The mean nearest-neighbour distance of WMoN2 (P3m1) as a function of pressure

At which pressure does the mean nearest-neighbour distance of WMoN2 (P3m1) reach 2.1624 Å, within 0.0005 Å? We answer this with revPBE calculations in SIESTA 5.4.2. Only the settings 0, 2, 4 and 6 GPa are available for runs.

The search begins at 0 GPa, with a result of 2.1726 Å. The value so far is too high. Since pressure usually brings the atoms closer together, the next run uses 4 GPa. It gives 2.1655 Å. The linear estimate from the last two runs is about 5.7 GPa. We use the closest setting, 6 GPa, and get 2.1622 Å. This falls within the tolerance. The search is complete after three runs.